At which pressure does the volume per atom of ZnCrFeHg (P4mm) hit 14.252 Å³, within 0.040 Å³? We find out by running PBEsol calculations in GPAW 26.7.0. We can run the calculations at 0, 2, 4, 6 and 8 GPa and at no other settings.

Our first run is at 0 GPa. It comes out at 14.680 Å³. So far the result is too high. We know that pressure lowers the volume per atom, so that points to 4 GPa as the next setting. It gives 14.228 Å³. That is inside the tolerance, so the search stops here after two runs.